Among 13 crystals that contain gallium, I looked for one with a band gap of 0.77 eV within 0.06 eV, calculating the band gap with LDA in CP2K 2026.2 for one candidate at a time. The volume per atom of every candidate is known from earlier calculations and is given in the following table.

| candidate | volume per atom (Å³) |
|---|---|
| GaAgO2 (R-3m) | 11.70 |
| Ga4Sb3As (R3m) | 26.42 |
| Ga2In4Sb3As3 (P3m1) | 28.80 |
| AlGa3Sb4 (P-4m2) | 27.93 |
| AlGa2BP4 (R3m) | 17.66 |
| Sc3Ga2InN6 (C2) | 10.64 |
| Al2GaIn3P6 (P3m1) | 22.36 |
| Ga2BSb3 (P3m1) | 24.25 |
| AlGa2InSb3As (Cm) | 27.83 |
| GaBSb2 (R3m) | 22.42 |
| GaIn2Sb2As (Pmn2_1) | 29.62 |
| YAl2GaN4 (P3m1) | 12.07 |
| Ga3InCu4O8 (P-3m1) | 11.38 |

For crystals that contain gallium, previous results indicate that the band gap is mostly smaller when the volume per atom is larger. This guided my selection.

1. The search opened with Sc3Ga2InN6, which yielded 1.56 eV.
2. Since the result is above the target, the next candidate was AlGa2BP4, with a larger volume per atom of 17.66 Å³. This gave 0.91 eV.
3. This is too high, so I turned to a crystal with a larger volume per atom: GaBSb2, whose volume per atom is 22.42 Å³. It gave 0.00 eV.
4. Since the result is below the target, the next candidate was Al2GaIn3P6, with a smaller volume per atom of 22.36 Å³. This gave 0.75 eV.

This matches the target of 0.77 eV within the tolerance, so the search ended here after four runs.